The question is which biaxial strain in the (0001) plane brings the volume per atom of WS2 (P6_3/mmc) to 17.7 Å³ within 0.1 Å³. I calculate this with PBE+D3(BJ) in GPAW. I could only run the calculations at -2, -1, 0, +1 and +2 %.

My first run is at 0 % and yields 17.4 Å³. Because stretching a crystal usually gives it more volume and the current value is too low, the next setting to try is +1 %. It gives 17.7 Å³. That is close enough to the target of 17.7 Å³, and the search ends here.